At which biaxial strain in the (001) plane does the volume per atom of Ta2O5 (C2/m) reach 13.69 Å³, within 0.01 Å³? Calculations with SevenNet-l3i5 in SevenNet 0.13.0 answer this. Only the settings -1.5, -1, -0.5 and 0 % are available for runs.

The search starts at 0 %, with a result of 13.75 Å³.

It is known that stretching a crystal usually gives it more volume. As the value obtained so far is too high, the search moves to −0.5 %, and the result there is 13.69 Å³.

The result lies within the tolerance, and the search stops here.